### Transverse strain of CaSn (Cmcm) as a function of strain along [001] under uniaxial stress

For CaSn (Cmcm), the strain along [001] under uniaxial stress is sought at which the transverse strain equals 0.50 % within 0.05 %. All runs use PBE in GPAW 26.7.0. Of all possible settings, only -2, -1, +1 and +2 % are covered by calculations.

The first run, at -1 %, gives 0.26 %. At this point the value is too low. From physics, a crystal that is stretched in one direction usually shrinks across it, so -2 % comes next, with a result of 0.52 %. That result meets the target of 0.50 % within the tolerance, so no further runs are needed. An exact value of 0.50 % corresponds, by interpolation, to about -1.92 %.